Goal: find the pressure that gives Ca2ClF3 (R3m) a band gap of 6.096 eV, to within 0.020 eV. Each run is a PBEsol calculation in VASP. The relaxed structures come from PBE. Calculations exist for 0, 2, 4 and 6 GPa and for no other settings.

We start at 0 GPa. The result is 5.740 eV. After a first run at the end of the range that came out too low, only one direction is left. 2 GPa gives 5.934 eV.

A linear estimate from the last two runs points to about 3.7 GPa. We run the nearest setting, 4 GPa, and get 6.084 eV. That is close enough to 6.096 eV. The search stops after three runs.